### Finding the share of Te replaced by S that gives SiSbTe3 (R-3) a chosen extinction coefficient at 589 nm

We seek the share of Te replaced by S at which SiSbTe3 (R-3) has an extinction coefficient at 589 nm of 0.33, to within 0.07, and we use HSE06+D3(BJ) in VASP 6.6.1 to find it. The geometries rest on rev-vdW-DF2, with which we relax each crystal before the calculations reported here. We can run the calculation only at 0, 33.3, 83.3 and 100 %.

The first run, at 0 %, gives 1.78.

With the first run at the outermost setting and its value too high, all remaining settings lie on a single side. The calculation therefore continues with 83.3 %, which yields 0.36.

This meets the target 0.33 within the tolerance and ends the search after two runs.